Using VASP with PBEsol, a series of runs is made to locate the pressure at which the longitudinal speed of sound of CdTe (zinc blende) matches 3.35 km/s to within 0.01 km/s. Runs may be carried out at 0, 1, 2, 3 and 4 GPa, and at no other settings.

The search begins at 3 GPa, where the value is 3.42 km/s. The value is too high. With only one point there is no indication of direction, so a second run follows at 4 GPa, giving 3.48 km/s. The last two points, joined by a straight line, meet the target at around 1.8 GPa. Taking the nearest available setting, 2 GPa, the result is 3.35 km/s. The result is within tolerance, which concludes the search.